A target refractive index among crystals of space group I-4

I wanted to find which of 11 crystals of space group I-4 has a refractive index of 2.25, within 0.04, calculating the refractive index for one candidate at a time with PBEsol in VASP. The table below gives the band gap of each candidate, taken from earlier calculations.

```
candidate,band gap (eV)
SrMgMoPbO6,2.1
NaSrLiGeS4,2.4
Mg2SiGeN4,3.4
AlGaS5,2.0
Li2CuPS4,2.1
AlPO4,5.7
Al2GaBN4,3.0
AlAsO4,4.4
BeTeO4,2.7
AlNO4,5.8
ZnIn2S4,1.5
```

Earlier results for crystals of space group I-4 link the two properties: a larger band gap mostly means a lower refractive index. I pick the candidate accordingly.

1. My first calculation was for ZnIn2S4. It gave 2.53.
2. Since the value exceeds the target, I took NaSrLiGeS4, whose band gap is larger at 2.4 eV. The result was 2.23.

This is the crystal the search was meant to find, and no further candidates need checking.